**Searching among films that contain selenium for a given ionisation energy**

Calculations with PBE in VASP 6.6.1 are used to find which of 12 films that contain selenium reaches an ionisation energy of 4.6 eV, within 0.1 eV. We go through the candidates one by one. Earlier calculations provide a useful starting point. The table lists the mean nearest-neighbour distance of every candidate.

```
candidate         crystal structure                     film  mean nearest-neighbour distance (Å)
Pb2SeS(11-20)                  P3m1                    7.6 Å                                 2.77
ZnAg2SiSe4(100)                 I-4                   15.0 Å                                 2.39
ZnCd2SeS2(11-20)               P3m1                    8.3 Å                                 2.44
Zn2CdSe3(11-20)                P3m1                    4.2 Å                                 2.44
SrSnSe2(11-20)                 R-3m                    8.8 Å                                 2.85
GaSe(11-20)               NiAs type                    7.7 Å                                 2.60
Si7Se2S12(110)                    –  14 Å, Se at the surface                                 2.14
CdSe(110)               zinc blende                    8.8 Å                                 2.63
Pb4SeS3(10-10)                 R-3m                    4.9 Å                                 2.78
Cd2SeS(11-20)                   R3m                    8.6 Å                                 2.55
CuSe2(110)                     Pa-3                    4.4 Å                                 2.36
Zn3Se2S(11-20)                 P3m1                    8.0 Å                                 2.37
```

Among films that contain selenium, a larger mean nearest-neighbour distance has mostly gone with a lower ionisation energy in earlier results. This helps us decide which candidate to try.

1. Our first calculation is for Zn3Se2S(11-20). The ionisation energy is 5.8 eV.
2. Too high. To bring the value down, we move to a larger mean nearest-neighbour distance. The next candidate is Pb2SeS(11-20) with 2.77 Å, and it gives 4.7 eV.

We are now within the tolerance, so this is the crystal the search was meant to find.